We look for the share of Zn replaced by Cd that brings the mean nearest-neighbour distance of ZnTe (zinc blende) to 2.701 Å (tolerance 0.005 Å), using PET-OMAD-S in UPET. Runs are possible only at 0, 25, 50, 75 and 100 %.

The first try uses 25 % and yields 2.661 Å. The value lies below the target, and a single point gives no direction. We therefore try 75 % and get 2.711 Å. The runs at 25 % and 75 % enclose the target. Between them lies 50 %, which gives 2.687 Å. The search ends without a match. The target of 2.701 Å lies between the results for 50 % and 75 %, two neighbouring settings, yet both miss by more than the tolerance. 75 % comes closest and gives 2.711 Å. Linear interpolation puts the target at about 65 %.